## Screening of crystals that contain scandium for a chosen value of the formation energy

Among 12 crystals that contain scandium, I look for a formation energy of -2.275 eV/atom within 0.100 eV/atom. Each candidate is calculated in turn with r2SCAN in the unnamed code.

I start from the mean nearest-neighbour distance values of the candidates, known from earlier calculations and collected in the following table.

```json
[
  {"candidate": "ScInN2 (Cm)", "mean nearest-neighbour distance (Å)": 2.12},
  {"candidate": "ScNbC2 (R-3m)", "mean nearest-neighbour distance (Å)": 2.25},
  {"candidate": "YScInN3 (Imm2)", "mean nearest-neighbour distance (Å)": 2.30},
  {"candidate": "ScAlIn4As4N2 (P3m1)", "mean nearest-neighbour distance (Å)": 2.32},
  {"candidate": "ScTaVAlO8 (I-4)", "mean nearest-neighbour distance (Å)": 1.84},
  {"candidate": "Sc3ZnO (Pm-3m)", "mean nearest-neighbour distance (Å)": 2.35},
  {"candidate": "Ba2ScNbO6 (P4/mmm)", "mean nearest-neighbour distance (Å)": 2.17},
  {"candidate": "Sc3GaN4 (C2/c)", "mean nearest-neighbour distance (Å)": 2.20},
  {"candidate": "ScAlBi2O6 (R3)", "mean nearest-neighbour distance (Å)": 2.03},
  {"candidate": "ScVO4 (I4_1/a)", "mean nearest-neighbour distance (Å)": 1.80},
  {"candidate": "Sc2AlN3 (C2/m)", "mean nearest-neighbour distance (Å)": 2.12},
  {"candidate": "ScAlO3 (R32)", "mean nearest-neighbour distance (Å)": 1.95}
]
```

For crystals that contain scandium, earlier results indicate that the formation energy is mostly higher where the mean nearest-neighbour distance is larger. This guides my choice. A first calculation for ScAlIn4As4N2 yields -0.365 eV/atom. With the result above the target, I move to ScAlO3, whose mean nearest-neighbour distance of 1.95 Å is smaller. The calculation gives -3.493 eV/atom. With the result below the target, I move to Sc3GaN4, whose mean nearest-neighbour distance of 2.20 Å is larger. The calculation gives -1.645 eV/atom. The value lies above the target, so I select Sc2AlN3, with a smaller mean nearest-neighbour distance of 2.12 Å. I find -1.812 eV/atom. Since the value is too high, the next candidate should have a smaller mean nearest-neighbour distance. I take ScAlBi2O6 (2.03 Å), which yields -2.234 eV/atom. This crystal matches the target of -2.275 eV/atom within the tolerance, so it is the one I was looking for. The search took five runs.